Finding the biaxial strain in the (0001) plane that gives Sb2Te3 (R-3m) a chosen mean nearest-neighbour distance

Our task is to find the biaxial strain in the (0001) plane at which Sb2Te3 (R-3m) has a mean nearest-neighbour distance of 3.037 Å, within 0.003 Å. Calculations with r2SCAN+rVV10, run in VASP, will answer it. We can carry out runs at -3, -1.5, 0, +1.5 and +3 % and at no other settings.

Starting at +3 %, we find 3.070 Å.

So far the value is too high. Physics gives a clear hint here: stretching a crystal usually moves its atoms apart. Following that hint, we move to 0 % and obtain 3.038 Å. That is close enough to the target of 3.037 Å, so we stop.